Picking a candidate from films that contain indium with a given surface energy

Out of 12 films that contain indium, the goal is one with a surface energy of 1.354 J/m², within 0.050 J/m². Candidates are calculated one after another with MACE-MPA-0+D3(BJ) in MACE.

Earlier calculations give the following mean nearest-neighbour distances for the candidates:

```
candidate	crystal structure	film	mean nearest-neighbour distance (Å)
In3Ru(100)	P4_2/mnm	7.0 Å	2.69
In2O3(100)	Pbcn	4.0 Å	2.13
Sc4InN5(100)	C2/m	18.4 Å	2.16
AlInCdO4(11-20)	R3m	6.7 Å	1.97
GaInN2(11-20)	R-3m	7.8 Å	2.11
GaIn2Sb2As(010)	Cm	4.5 Å	2.58
In2PN(11-20)	P3m1	3.9 Å	2.19
ScInO3(0001)	R-3	14.4 Å	2.08
Y2Sc2InN5(110)	I4mm	7.0 Å	2.23
GaIn2AsP2(100)	Imm2	4.2 Å	2.41
In2SbAs(11-20)	R3m	9.1 Å	2.69
CuInS2(110)	I-42d	7.8 Å	2.31
```

Among films that contain indium, a larger mean nearest-neighbour distance has mostly gone together with a lower surface energy in earlier results, and we can use that to pick candidates.

First up is GaIn2Sb2As(010), with a surface energy of 0.540 J/m².

The result is below the target, so I moved to a crystal with a smaller mean nearest-neighbour distance, namely CuInS2(110) (2.31 Å). That gives 0.673 J/m².

To bring the value up, the next candidate needs a smaller mean nearest-neighbour distance. That is GaInN2(11-20), with 2.11 Å, which gives 1.781 J/m².

Drawing a straight line through the last two points, the target sits near a mean nearest-neighbour distance of 2.19 Å. The closest remaining crystal is In2PN(11-20), at 2.19 Å, which gives 0.690 J/m².

A straight line through the last two results puts the target at a mean nearest-neighbour distance of about 2.14 Å. Of the remaining candidates, In2O3(100) comes nearest (2.13 Å), and it gives 1.375 J/m².

So this crystal is the one, found after five runs.